The minimum direct gap across crystals that contain tin and a match to the target

To find which of 12 crystals that contain tin has a minimum direct gap within 0.1 eV of 2.3 eV, I calculated the candidates in turn with HSE06, using the unnamed plane-wave code. The crystal structures I started from were relaxed with PBE+D3(BJ). These are the candidates, each with its known mean atomic mass:

| candidate | structure | mean atomic mass (u) |
|---|---|---|
| MgSnO2 | P4mm | 44 |
| CdSnO2 | Pm | 66 |
| ZrSnS4 | P-3m1 | 56 |
| Sn2Se3S | P3m1 | 84 |
| PtSnS4 | P2/m | 74 |
| ZnSnO2 | P4mm | 54 |
| HfSn2Se3S3 | P3m1 | 83 |
| PtSnSe2S2 | Pm | 89 |
| PtSnSe2S2 | P2/m | 89 |
| CdSnO2 | Imma | 66 |
| Sn3Se4S2 | P-3m1 | 82 |
| TiSnS4 | P-3m1 | 49 |

Earlier results for crystals that contain tin show that those with a higher mean atomic mass mostly have a smaller minimum direct gap, so I used that to guide my choice.

I began with CdSnO2 (Imma) and found a minimum direct gap of 1.5 eV. As the last result was too low, the search moved to a lower mean atomic mass and took MgSnO2 (44 u), giving 2.9 eV. A linear estimate from the two latest results gives a mean atomic mass near 53 u. I picked ZnSnO2, whose mean atomic mass of 54 u is closest, and found 2.6 eV. The result exceeded the target, and a candidate with a higher mean atomic mass was chosen, ZrSnS4 at 56 u. This gave 2.3 eV. So this one fits, and I did not need to look further.